## Which biaxial strain in the (001) plane gives Fe4Co2NiPt (C2/m) the density we want?

Calculations with PBE, run in VASP, are used here to find the biaxial strain in the (001) plane that brings the density of Fe4Co2NiPt (C2/m) to 10.505 g/cm³ within 0.030 g/cm³. The search is confined to -2, -1, 0, +1 and +2 %, as these are the only settings at which runs can be made.

Starting at 0 %, the calculation gives 10.248 g/cm³. It is well established that stretching a crystal usually lowers its density. Given that the current value is too low, -1 % is the natural next choice, and it yields 10.385 g/cm³. By a linear estimate from the last two runs, the target lies near -1.9 %. The run at -2 %, the nearest setting available, gives 10.526 g/cm³. Close enough: the search is complete.